Here's the question. At what isotropic strain does the energy above the undeformed crystal of MoTe2 (2H-MoS2 type) reach 76 meV/atom, within 4 meV/atom? We answer it with PBE+D3(BJ) calculations in the unnamed plane-wave code. Runs are possible at -4.23, -2.54, -1.26 and -0.62 %. That's the full list.

First run: -1.26 %. Result: 6 meV/atom.

Our value is too low. Because the energy rises as the crystal is deformed further, the next step is -4.23 %. It gives 76 meV/atom.

This one is within the tolerance. So we are finished. It took two runs.